At which pressure does the lattice parameter a of Zr2Ni (I4/mcm) reach 6.42 Å, within 0.01 Å? Calculations with PBE in VASP are used to answer this question. Calculations are available only at the following settings: 0, 1.5, 3 and 6 GPa.

The first run, at 0 GPa, gives 6.50 Å. It is well established that pressure usually shortens the lattice parameters. As the current result was too high, the setting 1.5 GPa was the sensible next choice, and it returned 6.48 Å. Drawing a straight line through the last two points places the target near 6.0 GPa. The run is made at 6 GPa, the nearest possible setting, and returns 6.42 Å. This meets the target within the tolerance, and three runs were needed in all.